The task is to find, among 9 crystals that contain gallium, a crystal with a band gap of 2.12 eV, within 0.09 eV. Candidates are calculated one after another with PBE+D3 in CP2K. The crystal structures had been relaxed with PBE before these calculations.

The table below lists the candidates together with their mean atomic mass, which is already known.

| candidate | structure | mean atomic mass (u) |
|---|---|---|
| Ga2O3 | R-3c | 37 |
| Zn2GaIn3O8 | R-3m | 48 |
| Al2Ga2Sb3As | Fmm2 | 79 |
| AlGa4In3Sb8 | Pm | 102 |
| GaCuSeS | P3m1 | 61 |
| Al2GaInO6 | Cm | 33 |
| GaCuSeS | Pmm2 | 61 |
| GaInAsN | R3m | 68 |
| Cs2GaAgF6 | Fm-3m | 56 |

Since earlier results for crystals that contain gallium show that a higher mean atomic mass mostly comes with a smaller band gap, the candidates are chosen with this in mind.

The calculation for GaCuSeS (Pmm2), the first candidate, yields 0.00 eV. The value is below the target, which points to a lower mean atomic mass. Accordingly, Al2GaInO6 (mean atomic mass 33 u) is calculated and gives 2.15 eV. Since this is within the tolerance, this crystal is the one that was looked for.